# Screening crystals of space group P2/m by volume per atom

The task is to pick from 11 crystals of space group P2/m the one whose volume per atom is 10.255 Å³, to within 0.400 Å³. Each candidate in turn is calculated with PBE, using VASP 6.6.1. The mean atomic mass is already known for each candidate.

```
candidate    mean atomic mass (u)
Sc4Fe3CoRh4                  68.2
CoAgAu2Sn4                  129.4
TaSbO5                       54.7
RhRu                        102.0
AlCu5                        57.5
ZnHgPb6Se8                  133.8
Ta3WO8                       71.2
Nb2Mo2CN3                    54.0
Al5In                        41.6
Ag3Pt                       129.7
In6CoCu2Au3                 122.2
```

A guide for crystals of space group P2/m: when the mean atomic mass is higher, the volume per atom is mostly larger. Earlier results show this. We start with ZnHgPb6Se8, which gives 29.500 Å³. This lies above the target. We move to a lower mean atomic mass and pick Nb2Mo2CN3 (54.0 u). It gives 10.446 Å³. This crystal fits. No further candidate is needed.